Search for the biaxial strain in the (001) plane that yields a target electronic permittivity in PbTiO3 (P4mm)

For PbTiO3 (P4mm), the biaxial strain in the (001) plane yielding an electronic permittivity of 7.56 to within 0.02 is sought. PBEsol calculations with VASP are used for this purpose. The search was confined to the discrete settings 0, +0.8, +1.6 and +2.4 %.

An initial run at 0 % yields 7.18.

The value from the first run at an extreme setting was found to be too low, which left settings on one side only. +1.6 % was taken next and gave 7.47.

A straight line through the last two runs reaches the target at about +2.10 %. The nearest available setting, +2.4 %, gives 7.57.

The result falls within the tolerance, and the search was terminated at this point.

The runs are summarized below in chronological order.

| strain (%) | electronic relative permittivity |
|---|---|
| 0 | 7.18 |
| 1.6 | 7.47 |
| 2.4 | 7.57 |